Which of 10 crystals that contain zirconium has a mean nearest-neighbour distance of 2.568 Å, within 0.020 Å? We calculate mean nearest-neighbour distance for one candidate at a time, at the r2SCAN level with VASP 6.6.1. The table below lists the known mean atomic mass of every candidate.

```
candidate   structure  mean atomic mass (u)
ZrSi7C8            Pm                 23.99
Zr3TaC4         Pm-3m                 62.83
Zr4CrC2N3      I4/mmm                 48.29
Zr2TiGeO8          Cm                 35.91
Zr3HfGe2C2       Cmm2                 77.68
Zr3SiO8          Immm                 35.81
ZrHf3Si4       Cmc2_1                 92.38
Zr2Hf2CN2       I-4m2                 82.78
Zr2HfN3            Cm                 67.16
ZrTi2Ta2N5        R3m                 61.89
```

Within crystals that contain zirconium, previous results link a higher mean atomic mass mostly to a larger mean nearest-neighbour distance. The next candidate is chosen with this in mind.

Starting with Zr3TaC4 yields 2.321 Å. A higher mean atomic mass is needed, and ZrHf3Si4 (92.38 u) is calculated next, returning 2.579 Å. With this, the crystal sought is found after two runs.